A volume per atom of 24.5 Å³, within 0.2 Å³, was sought for Te (P3_121) by varying the share of Te replaced by Se. All runs were performed with PBE+D3(BJ) in VASP. Runs are restricted to the settings 0, 33.3, 50, 91.7 and 100 %.

The calculation at 50 %, the first of the series, gave 28.2 Å³. As the value was too high and the direction of change was not yet known, a second run was made at 91.7 %. It gave 25.1 Å³.

According to a straight line through the two latest results, the target lies at about 99.8 %. At 100 %, the nearest possible setting, 24.5 Å³ was obtained. This result is within the tolerance, so the search was concluded.

The table below gives every run in the sequence in which it was carried out.

| share replaced (%) | volume per atom (Å³) |
|---|---|
| 50 | 28.2 |
| 91.7 | 25.1 |
| 100 | 24.5 |